**Search over biaxial strain in the (100) plane for a target Fermi velocity of Co2RhRu (C2/m)**

At which biaxial strain in the (100) plane does the Fermi velocity of Co2RhRu (C2/m) come to 3.06 ×10⁵ m/s? The tolerance is 0.01 ×10⁵ m/s. Runs are done with PBE in GPAW. The choice is limited to -1, 0, +1 and +2 %. Runs at other settings are not possible.

The first run is at 0 %. It gives 2.99 ×10⁵ m/s. This is too low. One run does not show which way to go, so a second run is made at +2 %. It gives 2.85 ×10⁵ m/s. A straight line through the last two runs reaches the target at about -1.0 %. The nearest available setting is -1 %. It gives 3.07 ×10⁵ m/s. The value is within the tolerance. The target was 3.06 ×10⁵ m/s. Runs made: three runs.